A search of films that contain boron for a given electron affinity

Among 12 films that contain boron, one with an electron affinity of 2.10 eV, within 0.09 eV, is sought. Calculations use PBE in CP2K 2026.2, one candidate per run. Geometries come from an earlier relaxation with PBEsol.

Earlier calculations give the band gap for each candidate:

| candidate | crystal structure | film | band gap (eV) |
|---|---|---|---|
| AlBP2(11-20) | R3m | 8.8 Å | 0.429 |
| GaBSO2(010) | Ima2 | 9.0 Å | 1.099 |
| CuBS2(110) | I-42d | 3.5 Å | 2.141 |
| ScBS3(100) | I-4m2 | 6.8 Å | 0.220 |
| CsBSe3(001) | P2_1/c | 8.9 Å | 1.656 |
| Al2B3N5(100) | C2 | 12.5 Å | 3.562 |
| Sc5Al3B2N10(11-20) | – | 8 Å, B at the surface | 0.692 |
| B2PN(11-20) | R3m | 7.2 Å | 0.193 |
| B3BiSbAs(11-20) | P3m1 | 3.7 Å | 0.979 |
| InBP2(11-20) | R3m | 7.3 Å | 0.610 |
| Ga5B2N7(110) | – | 11 Å, B at the surface | 1.323 |
| LiGeBO4(100) | I-4 | 6.8 Å | 2.483 |

Earlier results for films that contain boron show that those with a larger band gap mostly have a smaller electron affinity. This guides the choice of the next candidate.

The search starts with B2PN(11-20): electron affinity is 4.83 eV. LiGeBO4(100) follows, chosen for its larger band gap of 2.483 eV. Result: 3.40 eV. To bring the value down, Al2B3N5(100) (band gap 3.562 eV, so larger) is tried: 2.13 eV. With this result inside the tolerance, this crystal is the answer. The search ends.